Target: a mean nearest-neighbour distance of 2.7405 Å for LiAuSn2 (P-3m1), within 0.0010 Å. The strain along [0001] under uniaxial stress is varied, and each run is calculated with r2SCAN in VASP 6.6.1. Runs can be made at -1.5, -1, -0.5 and 0 % and at no other settings.

At 0 %, the first run yields 2.7563 Å. As the value is too high and stretching a crystal usually moves its atoms apart, the next run uses −1 %. The result is 2.7439 Å. A linear estimate from the last two runs gives about −1.27 %. The closest setting available is −1.5 %, which yields 2.7375 Å. The target of 2.7405 Å lies between the results for −1.5 % and −1 %, which are neighbouring settings, yet neither result is within tolerance. The search ends without a match. The nearest result, 2.7375 Å, comes from −1.5 %. Linear interpolation places the target at about −1.27 %.